Out of 11 films with (010) faces, the goal is one with an ionisation energy of 7.084 eV, within 0.200 eV. Candidates are calculated one after another with BLYP in SIESTA 5.4.2. Before these calculations, the structures had been relaxed with a different method, PBEsol. Earlier calculations give the following band gaps for the candidates:

```
candidate       crystal structure    film  band gap (eV)
TaNO(010)                  P2_1/c   7.5 Å          0.737
Sc2AlInN4(010)                 Cm   7.8 Å          0.491
Na2MnCl4(010)                Pbam  11.8 Å          1.813
Ga3SbAs2(010)                  Cc   3.6 Å          1.532
YTaO4(010)                   P2/c  16.3 Å          4.092
Sc3AlN4(010)                 C2/m   7.7 Å          0.596
GeSnO4(010)                  Cmmm  13.1 Å          0.854
ZrTiPb2O6(010)               Amm2   4.0 Å          1.177
Ta2WMoN4(010)                  Cm   6.1 Å          0.178
ZrHfO4(010)                  Pmmn   7.1 Å          3.478
ScAlN2(010)                  C2/m   6.0 Å          1.387
```

For films with (010) faces, previous results suggest that the band gap and the ionisation energy tend to rise together. So a candidate with a larger band gap is likely to have a higher ionisation energy as well. The first candidate is ZrTiPb2O6(010), and its ionisation energy comes out at 4.512 eV. The result is below the target, so I moved to a crystal with a larger band gap, namely ZrHfO4(010) (3.478 eV). That gives 5.525 eV. Too low. A larger band gap should help, so YTaO4(010) is next, with a band gap of 4.092 eV, and it gives 7.228 eV. So this crystal is the one, found after three runs.